**Looking through crystals that contain zirconium for a wanted band gap**

The task is to pick out, from 11 crystals that contain zirconium, a crystal whose band gap is 5.62 eV within 0.20 eV. Candidates are run one after another with r2SCAN0 in VASP. The crystal structures used here come from relaxations done with PBEsol.

Each candidate's mean atomic mass, known beforehand, is listed below.

| candidate | mean atomic mass (u) |
|---|---|
| ZrTiPb2O6 (R3m) | 65 |
| ZrCoBi (half-Heusler) | 120 |
| ZrO2 (Pca2_1) | 41 |
| ZrGe3O8 (C222) | 36 |
| ZrC (zinc blende) | 52 |
| ZrTiPb2O6 (P4mm) | 65 |
| Ba2ZrTiO6 (Fm-3m) | 51 |
| BaSrZr2O6 (R3m) | 50 |
| ZrSe2 (P4_2/nmc) | 83 |
| BaSrZrTiO6 (F-43m) | 46 |
| ZrSiO4 (P2) | 31 |

Guide for the search: among crystals that contain zirconium, the mean atomic mass and the band gap have mostly moved in opposite directions in earlier results, a higher mean atomic mass going with a smaller band gap.

First candidate: ZrTiPb2O6 (R3m), band gap 5.15 eV.

That is below the target. Moved to a lower mean atomic mass with ZrC, at 52 u. Result: 1.66 eV.

The result for ZrC moved away from the target, against the rule of thumb, so mean atomic mass is not all that counts. Carrying on. Going to a lower mean atomic mass because the value is too low: ZrSiO4, mean atomic mass 31 u, result 7.42 eV.

The last two results, joined by a straight line, meet the target at a mean atomic mass of about 38 u. Of the remaining crystals, ZrGe3O8 (36 u) is closest. It gives 5.54 eV.

This is the crystal sought (target 5.62 eV). Search stopped after four runs.